We search 9 crystals of space group P4/mmm for a maximum zone-centre phonon frequency without LO shift of 386.6 cm⁻¹, within 20.0 cm⁻¹, calculating one candidate at a time with MACE-MPA-0 in MACE. What we know beforehand is the mean atomic mass of every candidate, listed here:

```
candidate   mean atomic mass (u)
Cs2LiInI6                    115
La2Ti2TeO5                    58
ZnInPt6                      169
NaLaHf2O6                     61
Ba2MnNiO6                     48
KLaZr2O6                      46
Mn2NiAg                       69
NbPb2BiO6                     81
BaHf2PbS6                     89
```

To decide which candidate to try, we rely on earlier results for crystals of space group P4/mmm, in which those with a higher mean atomic mass mostly have a lower maximum zone-centre phonon frequency without LO shift.

The search starts with Ba2MnNiO6, for which the result is 423.2 cm⁻¹.

That is too high, so the next candidate should have a higher mean atomic mass: La2Ti2TeO5, with 58 u, which gives 627.7 cm⁻¹.

The result for La2Ti2TeO5 moved away from the target, against the rule of thumb, so the mean atomic mass is not all that counts. The search continues nonetheless. Since the result is above the target, we turn to a crystal with a higher mean atomic mass, namely BaHf2PbS6 (89 u). It gives 393.7 cm⁻¹.

This is the crystal we were looking for, so the search ends here after three runs.